# Locating a crystal with a specified effective electron mass among crystals that contain aluminium

To find a crystal among 12 crystals that contain aluminium with an effective electron mass of 0.09 mₑ, within 0.02 mₑ, the candidates were calculated one by one with r2SCAN, using VASP. Earlier calculations had provided the band gap for every candidate. These values are given in the following table.

| candidate | structure | band gap (eV) |
|---|---|---|
| Y3Sc3AlN7 | Cm | 0.671 |
| Sc6Al3InN10 | Amm2 | 0.755 |
| Al3Ga2Sb5 | R3m | 0.889 |
| Al4AsP3 | Pmm2 | 1.677 |
| ScAlGaIn3N6 | Cm | 1.393 |
| Sc2Al2InN5 | C2/c | 2.003 |
| LaY5Al2O12 | Cm | 4.999 |
| Al2O3 | Ia-3 | 6.337 |
| La2ScAlO6 | I4/m | 4.001 |
| TiAl2O5 | Cmcm | 3.454 |
| Y2AlInN4 | P3m1 | 1.487 |
| Al2In4SbAs3P2 | P1 | 0.757 |

Among crystals that contain aluminium, earlier results had shown that a larger band gap was mostly accompanied by a larger effective electron mass. I used this to choose the next candidate.

The search began with ScAlGaIn3N6, which gave 0.20 mₑ.

To bring the value down, the search moved to a smaller band gap: Al2In4SbAs3P2, with 0.757 eV, gave 0.10 mₑ.

This was the crystal that had been sought, and the search ended there.